## Finding a wanted formation energy among crystals of space group R3

The question is which of 10 crystals of space group R3 has a formation energy of -0.80 eV/atom, within 0.09 eV/atom. I calculated the formation energy for one candidate at a time, with SevenNet-0 in SevenNet.

The mean atomic mass is already known for each candidate. Here it is:

```
candidate       mean atomic mass (u)
Si4GeSn3                          68
MgHfCdGeO6                        48
Mg2TiGeO6                         27
Pd4Se5S3                          76
Na3Ta2AgSb2O12                    49
Mg2TiSnO6                         31
Mg2TiSiO6                         22
Li2NbSbO6                         32
Co4Se5S3                          61
Zn3SeS2                           57
```

I went by a trend seen in earlier results for crystals of space group R3. Those with a higher mean atomic mass mostly have a higher formation energy.

I started with Li2NbSbO6, which gives -2.10 eV/atom.

That is too low. So the next candidate has a higher mean atomic mass: Na3Ta2AgSb2O12, at 49 u. It gives -1.98 eV/atom.

The value is too low. Next came Si4GeSn3, with a higher mean atomic mass of 68 u. That gives 0.28 eV/atom.

The value is too high. Next came Zn3SeS2, with a lower mean atomic mass of 57 u. That gives -0.77 eV/atom.

So this is the crystal that meets -0.80 eV/atom.